At which biaxial strain in the (100) plane does the band gap of BiSbTe2S (Cm) reach 0.209 eV, within 0.007 eV? This is answered with LDA calculations in SIESTA 5.4.2. Geometry relaxation was done separately, with PBE+D3(BJ). The available settings are limited to -1.6, -0.8, 0, +0.8 and +1.6 %.

First run, at 0 %: 0.243 eV. The value is too high, and one run does not show the direction. A second run at -0.8 % gives 0.283 eV. From a straight line through the two latest results, the target is expected near +0.68 %. At +0.8 %, the nearest setting available, the result is 0.213 eV. This meets the target of 0.209 eV within tolerance, so no further runs are needed.